The effective electron mass of crystals of space group C2/m and the search for a target value

We look among 8 crystals of space group C2/m for an effective electron mass of 0.70 mₑ within 0.02 mₑ, calculating one candidate after another with LDA in SIESTA. Structures: relaxed with r2SCAN+D3(BJ) before these calculations.

From earlier calculations, the candidates have the following band gaps.

| candidate | band gap (eV) |
|---|---|
| PtSn2Se2S4 | 0.45 |
| Pt2Sn3S10 | 1.22 |
| BiI | 0.63 |
| Ga3Te2S | 0.91 |
| Zr4HfPtS12 | 0.79 |
| BiSbSe3 | 0.30 |
| PtSn2S6 | 1.13 |
| Hg3Bi2S2Cl8 | 2.88 |

In earlier results for crystals of space group C2/m, band gaps and effective electron masses mostly rise together, a larger band gap going with a larger effective electron mass. This guides the choice.

1. For Hg3Bi2S2Cl8, tried first, the effective electron mass comes out at 1.42 mₑ.
2. Above the target, so a smaller band gap is needed: Pt2Sn3S10, at 1.22 eV, gives 0.70 mₑ.

This crystal is therefore the answer, found after two runs.